Which of 10 crystals of space group C2 has a mean nearest-neighbour distance of 2.213 Å, within 0.030 Å? The mean nearest-neighbour distance is calculated with PBE in VASP, one candidate at a time.

The mean atomic mass of each candidate is already known and is listed below.

| candidate | mean atomic mass (u) |
|---|---|
| Cd4P6ICl | 66.49 |
| YScTa2O8 | 51.98 |
| GeSnO4 | 42.56 |
| Si3SnO8 | 27.58 |
| Au2AsPO8 | 52.32 |
| In2Cu2Se3S | 78.21 |
| HfSnTe2Se2 | 118.39 |
| MgSc3HfIn3O12 | 43.71 |
| Zn2GeP2Cl2 | 48.03 |
| LaLuTa2O8 | 66.98 |

Earlier results hold a useful trend for crystals of space group C2. Their mean nearest-neighbour distances mostly rise with their mean atomic masses, so a higher mean atomic mass points to a larger mean nearest-neighbour distance, and this guides the choice. We start with Au2AsPO8 and obtain 1.706 Å. Too low, so we move to a higher mean atomic mass. For In2Cu2Se3S, with 78.21 u, the result is 2.420 Å. Linear estimate for the mean atomic mass: about 70.70 u. The nearest remaining candidate, LaLuTa2O8 at 66.98 u, gives 1.984 Å. The search ends without a match. From the results so far and the rule that guided the search, the wanted crystal should have a mean atomic mass between 66.98 u and 78.21 u. None of the untried candidates falls in that range. The closest result is that of In2Cu2Se3S, with 2.420 Å.